## Search over biaxial strain in the (001) plane for a target band gap in B2SbAs (P-4m2)

The question here is at which biaxial strain in the (001) plane the band gap of B2SbAs (P-4m2) reaches 0.49 eV, within 0.02 eV. We answer it with calculations using PBEsol in VASP 6.6.1. Calculations are available only at the following settings: -2.25, -1.5, -0.75 and 0 %.

Starting at 0 %, we obtain 0.73 eV.

With the first run at the edge of the range and its value too high, there is just one direction left. We continue with −0.75 % and obtain 0.65 eV.

A linear estimate from the last two runs puts the target near −2.25 %. We use the closest available setting, −2.25 %, and get 0.45 eV.

With the target somewhere between the results at −2.25 % and −0.75 %, the next run goes to −1.5 % and gives 0.55 eV.

The closest result is 0.45 eV, obtained with −2.25 %. That setting and its neighbour form the pair −2.25 % and −1.5 %, whose results bracket 0.49 eV without either falling within the tolerance. A straight line between them meets the target at approximately −1.95 %.